We search 11 crystals of two elements for one with a minimum direct gap of 1.3 eV, within 0.1 eV. Each candidate is calculated in turn with WC in SIESTA 5.4.2. For each candidate the volume per atom is already known from earlier calculations:

```
candidate	structure	volume per atom (Å³)
SiO2	rutile	7.92
ZnSe	zinc blende	22.93
Si3Sn	Pmn2_1	23.58
MgTe	wurtzite	33.63
CdSe2	Pa-3	24.25
Li2Te	antifluorite	23.03
SrH2	Pnma	14.27
Li3As	P6_3/mmc	16.15
BP	R-3m	11.87
GeC	wurtzite	12.14
Si3N4	Fd-3m	8.38
```

The choice is guided by a trend seen in earlier results for crystals of two elements: a larger volume per atom mostly means a smaller minimum direct gap. For Si3Sn, the first candidate, the minimum direct gap is 0.2 eV. We need a higher value, so we choose Li3As with its smaller volume per atom of 16.15 Å³. It gives 1.7 eV. This is too high, so we go to a crystal with a larger volume per atom: ZnSe, whose volume per atom is 22.93 Å³. It gives 1.3 eV. The search ends here, since this crystal is the one sought.